### Selecting from crystals of space group P-6m2 that contain sulfur by volume per atom

MACE-MPA-0 calculations in MACE 0.3.16, one candidate at a time, are used to find which of 12 crystals of space group P-6m2 that contain sulfur reaches a volume per atom of 27.0 Å³ within 0.8 Å³. Known values of mean atomic mass for all candidates are given below.

| candidate | mean atomic mass (u) |
|---|---|
| CaLa3As3S | 89.20 |
| Na6CS | 22.75 |
| TiMoCS | 46.97 |
| MnMoCS | 48.74 |
| ZnHgS2 | 82.52 |
| BaLa3As3S | 101.36 |
| In2Se2S | 83.93 |
| SrLa3As3S | 95.15 |
| Ti4TeS3 | 51.91 |
| Al2GaInS6 | 43.09 |
| Nb2SeS | 74.21 |
| VTl2CS | 100.75 |

For crystals of space group P-6m2 that contain sulfur, earlier results link a higher mean atomic mass mostly to a larger volume per atom. This guides the selection. The calculation begins with Al2GaInS6 and yields 21.0 Å³. Since the value lies below the target, we turn to Ti4TeS3, whose mean atomic mass is higher at 51.91 u. It gives 16.2 Å³. Ti4TeS3 departs from the expected trend, moving away from the target. Factors beyond the mean atomic mass matter, and the search continues. To raise the result, the next candidate has a higher mean atomic mass: CaLa3As3S at 89.20 u, yielding 32.9 Å³. Linear estimation suggests a mean atomic mass of about 76.03 u. Among those left, Nb2SeS (74.21 u) is closest, with a result of 16.6 Å³. From a straight line through the last two points, the target lies at a mean atomic mass near 83.77 u. We calculate In2Se2S (83.93 u) and obtain 27.1 Å³. This crystal fulfils the requirement, and the search is complete after five runs.